Question for this entry: at which strain along [0001] under uniaxial stress does the net spin moment per atom of YMn6Sn6 (P6/mmm) come to 1.349 μB (within 0.004 μB)? I answer it with SCAN runs in VASP. Geometries: relaxed earlier with PBE, then kept fixed for these calculations. For this, I am restricted to runs at -1.2, 0, +1.2 and +2.4 %.

The first run, at +2.4 %, gives 1.430 μB. My starting point was already at the end of the range, and the result there was too high. That leaves only one direction to go, so the next run was 0 %, which gave 1.374 μB.

By a straight line through the last two results, the target lies at about -1.1 %. I ran the nearest setting, -1.2 %, and got 1.349 μB. Good enough: the result is within tolerance, and I made three runs in total.